The question here is which of 13 crystals that contain zinc has an effective electron mass of 0.147 mₑ, within 0.010 mₑ, with the effective electron mass calculated for one candidate at a time at the LDA level in SIESTA 5.4.2. Previous calculations have established the band gap for each candidate, and the table that follows gathers these results.

```
candidate	band gap (eV)
Zn5HgTe6 (Pm)	0.8
Zn2GeSnO6 (C2/m)	1.6
Mg2Zn2Br3Cl5 (P1)	3.9
MgZnS2 (P3m1)	2.6
Zn5Te4Se (Imm2)	1.1
Zn3CdO4 (P-43m)	0.5
Zn4SiGeO8 (I-4)	2.6
Zn3CdO4 (Pm)	0.4
ZnSiSbAs (I2_12_12_1)	0.4
ZnGa2SiO6 (I4/m)	1.0
Zn2Cd2Te3Se (R3m)	0.6
Hf2Zn2GeO8 (C2/m)	2.7
MgZnSe2 (Pmc2_1)	2.0
```

The choice of candidates was guided by earlier results for crystals that contain zinc, in which a larger band gap is mostly accompanied by a larger effective electron mass.

1. The search starts with Mg2Zn2Br3Cl5, for which the calculation gives 0.357 mₑ.
2. As the result exceeds the target, the search turns to a crystal with a smaller band gap, namely MgZnSe2 (2.0 eV), and obtains 0.142 mₑ.

At 0.142 mₑ, MgZnSe2 meets the target, completing the search in two runs.